### Selecting from crystals that contain tantalum by minimum direct gap

I wanted to find which of 12 crystals that contain tantalum has a minimum direct gap of 2.725 eV, within 0.100 eV, calculating the minimum direct gap for one candidate at a time with G0W0@PBE in VASP. The geometries come from a prior relaxation with r2SCAN. The table below lists the mean atomic mass of each candidate, which was already known.

| candidate | structure | mean atomic mass (u) |
|---|---|---|
| TaBrO2 | P4/mmm | 73 |
| YTaO4 | P-4m2 | 56 |
| TaSn2BiO6 | R-3 | 72 |
| TaCu3Se4 | P-43m | 86 |
| YTaNi2Sn2 | R3m | 104 |
| ScTaO4 | P2_1 | 48 |
| Ba2ScTaO6 | Pmm2 | 60 |
| ScTaO4 | I-4m2 | 48 |
| Y2TaNbO8 | P2 | 48 |
| Ta2MoO8 | Cmm2 | 53 |
| YTaO4 | P2_1/c | 56 |
| TaNbO5 | Pm | 51 |

I guide the choice by a trend seen in earlier results for crystals that contain tantalum: those with a higher mean atomic mass mostly have a smaller minimum direct gap.

1. My first calculation was for TaCu3Se4. It gave 1.270 eV.
2. Since the value falls short of the target, I took TaSn2BiO6, whose mean atomic mass is lower at 72 u. The result was 2.779 eV.

That matches the target of 2.725 eV within the tolerance, so this is the crystal I was after.